# TiB2 (P6/mmm): setting the Grüneisen parameter by adjusting the share of Ti replaced by Ta

The question was at which share of Ti replaced by Ta the Grüneisen parameter of TiB2 (P6/mmm) reaches 1.396, to within 0.030. I've tried to answer it with PBEsol calculations in Quantum ESPRESSO 7.5. The set-up only allows runs at 0, 33.3, 66.7 and 100 %, so I can't check any intermediate values.

To begin with I did a run at 0 % and got 1.278. The opening run took the setting at one limit of the range and fell short. Every remaining candidate therefore lay on one side, and 66.7 % came next, giving 1.546.

Fitting a straight line to the last two runs points to about 29 %. The run at 33.3 %, as close to that as the settings allow, gave 1.382. That falls within the tolerance, so no further runs were needed.

I've listed every run below in the order it was carried out.

```
share replaced (%)  Grüneisen parameter at 300 K
0                                          1.278
66.7                                       1.546
33.3                                       1.382
```